Selecting one of the crystals that contain boron by its volume per atom

Which of 12 crystals that contain boron reaches a volume per atom of 16.45 Å³, within 0.30 Å³? To answer this, I computed the volume per atom of one candidate at a time with PBE in VASP.

The mean atomic mass of each candidate is already known and is listed in the table below.

```
candidate  structure  mean atomic mass (u)
Ti2B          I4/mcm                 35.51
Al2BAs3           Cm                 48.26
RuB4            C2/m                 28.86
ZrAl3B3N          P1                 27.33
B3As2         P6/mmm                 36.45
Zr2BN3        P6/mmm                 39.21
Ta3B2N          R-3m                 96.41
B3Sb2P         P-6m2                 51.15
GaB3As4        P-4m2                 50.23
B6Se            R-3m                 20.55
B3N             Cmcm                 11.61
GaB2As3       Cmc2_1                 52.68
```

Earlier results for crystals that contain boron show that those with a higher mean atomic mass mostly have a larger volume per atom. I used this trend to guide the choice of candidates. I started the search with GaB3As4, whose volume per atom came out as 16.10 Å³. The result lies below the target, which calls for a higher mean atomic mass. I took GaB2As3, at 52.68 u, and its calculation gave 16.66 Å³. This crystal is therefore the one I was looking for.